## Searching indium-doped crystals for a target change in volume per atom

Which of 11 indium-doped crystals has a change in volume per atom of 1.269 %, within 0.200 %? The change in volume per atom is calculated for one candidate at a time with MACE-MPA-0 in MACE 0.3.16. Earlier calculations give the distance to the site's neighbours of each candidate:

| candidate | crystal structure | defect | mean distance to neighbours (Å) |
|---|---|---|---|
| Si3Ge3N8 | R3 | In-doped, cell of 28 atoms | 2.102 |
| Cd6Se5S | R3 | In-doped, cell of 24 atoms | 2.659 |
| Si3Ge2Sn | P3m1 | In-doped, cell of 24 atoms | 2.593 |
| Ga2SbAs | P-4m2 | In-doped, cell of 32 atoms | 2.734 |
| Ge2SiN4 | Cc | In-doped, cell of 28 atoms | 2.126 |
| Co2Si | Pnma | In-doped, cell of 24 atoms | 2.552 |
| Si3N4 | I-43d | In-doped, cell of 28 atoms | 2.094 |
| MgZnCdS3 | P3m1 | In-doped, cell of 36 atoms | 2.495 |
| ZnAl2O4 | Cmcm | In-doped, cell of 42 atoms | 2.220 |
| Pd | fcc | In-doped, cell of 27 atoms | 2.811 |
| Si5Sn3 | Amm2 | In-doped, cell of 32 atoms | 2.722 |

Earlier calculations on indium-doped crystals show distances to the site's neighbours and changes in volume per atom mostly moving in opposite directions: a larger distance to the site's neighbours tends to come with a smaller change in volume per atom. The search relies on this. The search starts with In-doped Co2Si, which yields 3.973 %. The result lies above the target. A crystal with a larger distance to the site's neighbours comes next, In-doped Pd (2.811 Å), and gives 0.844 %. A straight line through the last two results puts the target at a distance to the site's neighbours of about 2.776 Å. Of the remaining candidates, In-doped Ga2SbAs comes nearest (2.734 Å) and gives 1.432 %. This is the crystal the search was looking for. It took three runs.